# Finding a chosen effective hole mass in one of the crystals of 5 elements

The task is to find a crystal with an effective hole mass of 1.746 mₑ, within 0.060 mₑ, among 9 crystals of 5 elements. Calculations run one by one with PBEsol in VASP 6.6.1.

For each candidate, the minimum direct gap is already known from earlier calculations. The values are:

\begin{tabular}{lrr}
\hline
candidate & structure & minimum direct gap (eV) \\
\hline
Al5In3Sb4As2P2 & Cm & 0.45 \\
Sc2GaInB2N6 & C2 & 1.90 \\
MgZnGa2In2O8 & Pm & 1.62 \\
ScGaInBN4 & P2/m & 1.66 \\
Zn6Cd2TeSeS6 & Pm & 0.55 \\
Al5Ga2InAs6P2 & Pm & 1.19 \\
RbKY2Cd2As4 & Cm & 0.76 \\
Lu4ScAl2GaO12 & R3 & 3.97 \\
ZrHfSnPb3O9 & P3m1 & 2.98 \\
\hline
\end{tabular}

For crystals of 5 elements, earlier results link minimum direct gap and effective hole mass. A larger minimum direct gap mostly means a larger effective hole mass. The next candidate is chosen on that basis.

The search starts with Al5Ga2InAs6P2, which gives 0.302 mₑ. That is too low. Next comes a crystal with a larger minimum direct gap: Lu4ScAl2GaO12, at 3.97 eV. It gives 1.753 mₑ. This crystal fits. The search is complete after two runs.